**Pressure as a control on the Poisson's ratio of ZnO (rock salt)**

We ask at which pressure the Poisson's ratio of ZnO (rock salt) reaches 0.3353, within 0.0005, and answer this with calculations using PBEsol in VASP. Runs are available at 0, 3, 6 and 12 GPa and at no other settings.

The search starts at 6 GPa, where the result is 0.3392. The value lies above the target. One run alone does not reveal the direction, so we try 12 GPa next and obtain 0.3450.

The linear estimate from the last two runs points to about 2.0 GPa. We run the nearest available setting, 3 GPa, and obtain 0.3371. From the last two runs, a linear estimate gives about 0.9 GPa. The nearest setting we can use is 0 GPa, which yields 0.3353. This is within the tolerance of the target value, so the search ends.